The aim is to find, among 13 crystals of space group I2_12_12_1, a crystal whose shear modulus is 20 GPa within 2 GPa. Each candidate is calculated in turn with PET-OMAD-S in UPET 0.3.1.

The table lists the mean nearest-neighbour distance for each candidate, taken from earlier calculations.

```
candidate	mean nearest-neighbour distance (Å)
AlGaAsP	2.388
MgGeAsP	2.414
MgSiAsP	2.355
SiGePbN4	1.818
ZnSiAsP	2.314
MgGeSbAs	2.551
SiGeSnN4	1.804
AlGaSbAs	2.513
ZnPbAsP	2.446
ZnSnSeC	2.203
GeSeS	2.284
ZrTaV4	2.622
GaCuTeS	2.370
```

Among crystals of space group I2_12_12_1, a larger mean nearest-neighbour distance mostly goes with a lower shear modulus, according to earlier results. The choice of candidate follows this.

1. The first candidate is GaCuTeS, and its shear modulus comes out as 28 GPa.
2. That is too high, so a crystal with a larger mean nearest-neighbour distance comes next: ZnPbAsP, with 2.446 Å. It gives 22 GPa.

This crystal meets the target within the tolerance, which ends the search.